Tuning the surface energy of MoB (Cmcm) by thickness of a film with (001) faces

At which thickness of a film with (001) faces does the surface energy of MoB (Cmcm) reach 2.355 J/m², within 0.010 J/m²? I answer this question with calculations using CHGNet 0.3.0 in the chgnet package. Calculations are available only at the following settings: 4.6, 6.1, 7.7 and 9.2 Å.

A first calculation at 9.2 Å yields 2.095 J/m². I began at one end of the range of settings, and the result there was too low. All remaining candidates lie on the opposite side, so the second run uses 7.7 Å. It gives 2.112 J/m². The direction was right, the distance too small. Going on to 6.1 Å, I find 2.146 J/m². The last step went in the right direction but not far enough, so I moved further, to 4.6 Å. This gives 2.360 J/m². With this result inside the tolerance, no further runs are needed. The search took four runs.